Which of 9 crystals that contain germanium has a maximum zone-centre phonon frequency without LO shift of 251.9 cm⁻¹, within 20.0 cm⁻¹? The maximum zone-centre phonon frequency without LO shift is calculated with MACE-MPA-0 in MACE 0.3.16, one candidate at a time.

Earlier calculations give the following values of volume per atom for the candidates.

```
candidate           volume per atom (Å³)
Ge3Sn3N8 (P-6)                    14.698
ZrTiGe2Se8 (Immm)                 24.702
CdGeN2 (P3m1)                     14.002
ZrTiGe2O6 (Pmm2)                  13.817
LaMoGe3 (P6_3/mmc)                20.062
ZrGe2 (Cmcm)                      18.220
HfTa5Ge3C3 (P3m1)                 17.327
W5Si9Ge (Fmm2)                    13.666
Ge4PbTe2Se3 (I4mm)                27.022
```

The choice of candidates follows a trend seen in earlier results for crystals that contain germanium, where a larger volume per atom mostly goes with a lower maximum zone-centre phonon frequency without LO shift.

Candidate 1 is Ge4PbTe2Se3, and the result is 199.1 cm⁻¹.

This is below the target, so the next candidate has a smaller volume per atom: ZrTiGe2Se8, with a volume per atom of 24.702 Å³. It gives 188.7 cm⁻¹.

For ZrTiGe2Se8, the result departed from the target, in contrast to the expected trend. This shows that the volume per atom alone does not decide the result. The search continues. Since the value falls short of the target, a crystal with a smaller volume per atom is chosen next. This is LaMoGe3, at 20.062 Å³, which gives 256.5 cm⁻¹.

This lies inside the tolerance, which identifies this crystal as the one sought.